This search goes through 8 crystals that contain gallium to find one whose mean nearest-neighbour distance is 2.5775 Å, within 0.0300 Å. Candidates are run one at a time with PBE in VASP 6.6.1.

For every candidate, the mean atomic mass is known beforehand and given below.

| candidate | mean atomic mass (u) |
|---|---|
| YGaO3 (R3c) | 41.33 |
| GaIn2BN4 (Pm) | 45.78 |
| AlGa2In2Sb3As2 (Cm) | 91.12 |
| GaP (NiAs type) | 50.35 |
| AlGaInP3 (Imm2) | 50.74 |
| GaNi2 (P6_3/mmc) | 62.37 |
| AlGa2In2Sb5 (Imm2) | 100.49 |
| HfTiGaCuO6 (R3) | 45.56 |

The search is guided by a trend seen in earlier results for crystals that contain gallium. Those with a higher mean atomic mass mostly also have a larger mean nearest-neighbour distance.

The first candidate is GaIn2BN4, and its mean nearest-neighbour distance comes out as 1.8225 Å. The target lies above this result, so the search continues with AlGa2In2Sb5, which has a higher mean atomic mass of 100.49 u. It yields 2.7288 Å. A linear estimate based on the last two results points to a mean atomic mass of about 91.36 u. The nearest candidate still available is AlGa2In2Sb3As2, with 91.12 u. It gives 2.5953 Å. Since this matches 2.5775 Å within the tolerance, the search ends with this crystal.